At which strain along [0001] under uniaxial stress does the density of SrNbSbS6 (P312) come to 3.84 g/cm³, within 0.01 g/cm³? This is answered by LDA calculations carried out in VASP. Only -3, -1.5, 0, +1.5 and +3 % are supported as settings for new runs.

A first run is made at 0 %, giving 3.78 g/cm³. It is known that stretching a crystal usually lowers its density. With the current value too low, -1.5 % was therefore chosen next, and 3.81 g/cm³ was obtained. The linear estimate based on the last two runs is -3.0 %. Taking the nearest available setting, -3 %, yields 3.85 g/cm³. The target of 3.84 g/cm³ is thus met within the tolerance, and the search is concluded after three runs.